Using Quantum ESPRESSO with PBE, we look for the pressure at which the lattice parameter a of AlInO3 (cubic perovskite) comes to 3.6739 Å, to within 0.0030 Å. Runs are possible only at 0, 3, 6 and 9 GPa.

First run: 0 GPa, giving 3.7122 Å. Next is 3 GPa, chosen because pressure usually shortens the lattice parameters and the value so far is too high. It gives 3.6923 Å. From the last two results, a straight line suggests roughly 5.8 GPa. The nearest choice is 6 GPa, which gives 3.6737 Å. This falls within the tolerance, so the search for 3.6739 Å ends with three runs.